The objective was a density of 4.921 g/cm³ (tolerance 0.004 g/cm³) for CaCu2O3 (Pmmn), adjusted through the strain along [100] under uniaxial stress. Runs were done in UPET 0.3.1 with PET-OMAD-S. No runs could be made outside the settings -3, -1.5, 0, +1.5 and +3 %.

At 0 %, the initial run yielded 4.928 g/cm³. It was known that stretching a crystal usually lowers its density. As the current value was too high, the search moved to +1.5 %, which gave 4.907 g/cm³. Between the neighbouring settings 0 % and +1.5 % the result crossed 4.921 g/cm³, but no available setting came within the tolerance. The best result was 4.928 g/cm³, from 0 %. A linear estimate placed the crossing near +0.5 %.